The aim here is to find which of 10 crystals that contain silicon has a minimum direct gap of 1.22 eV within 0.20 eV, calculating the minimum direct gap with HSE03 in VASP for one candidate at a time. Each structure entered these calculations after a prior relaxation with PBE. The mean atomic mass, already known for each candidate, is listed in the following table.

| candidate | mean atomic mass (u) |
|---|---|
| SiGe3 (R-3m) | 61.5 |
| SiO2 (Pna2_1) | 20.0 |
| SiC7 (P-43m) | 14.0 |
| Si2GeC3 (P6_3mc) | 27.5 |
| Si3Ge (P-4m2) | 39.2 |
| TiSiO4 (F-43m) | 23.3 |
| ZnSiN2 (R3m) | 30.4 |
| Si3N4 (Fd-3m) | 20.0 |
| ZrSiO4 (Cmmm) | 30.6 |
| SnSiO4 (Cmmm) | 35.1 |

Since earlier results for crystals that contain silicon mostly pair a higher mean atomic mass with a smaller minimum direct gap, candidates were chosen with this in mind. The search begins with ZrSiO4, which gives a minimum direct gap of 2.74 eV. Being too high, the result leads to Si3Ge, a candidate with a higher mean atomic mass of 39.2 u. Its calculation gives 1.12 eV. This is the crystal the search was looking for, so no further candidates were examined.